Which of 14 crystals of three elements has a minimum direct gap of 3.6 eV, within 0.1 eV? The minimum direct gap was calculated with r2SCAN in VASP, one candidate at a time. Structures were relaxed with r2SCAN+rVV10 first, and the properties were then calculated on those fixed structures with a different method. The mean atomic mass of every candidate is already known and is listed below.

\begin{tabular}{lrr}
\hline
candidate & structure & mean atomic mass (u) \\
\hline
Ge3PbSe4 & Pm & 93 \\
HfPtS4 & P2/m & 84 \\
Bi2Te2S & R-3m & 141 \\
Y2Ge2Te5 & P-3m1 & 107 \\
AlBN2 & C2/m & 16 \\
As2Te2Se & R-3m & 97 \\
TiGeO3 & R-3 & 34 \\
Ge2OF2 & C2/m & 40 \\
HfTeSe & P6\_3mc & 128 \\
Ge2Bi2Te5 & P-3m1 & 133 \\
AlGa2N3 & Fmm2 & 35 \\
CdSn5S6 & Pm & 75 \\
Ga2PN & Amm2 & 46 \\
ScBN2 & Pmm2 & 21 \\
\hline
\end{tabular}

For crystals of three elements, previous calculations suggest a simple rule: where the mean atomic mass is higher, the minimum direct gap is mostly smaller. The next candidate is picked accordingly. A first calculation for HfPtS4 yields a minimum direct gap of 1.2 eV. The value falls short, which points to a crystal with a lower mean atomic mass. Next is AlBN2 (16 u), giving 3.5 eV. This crystal is the one we were looking for, so the search stops here.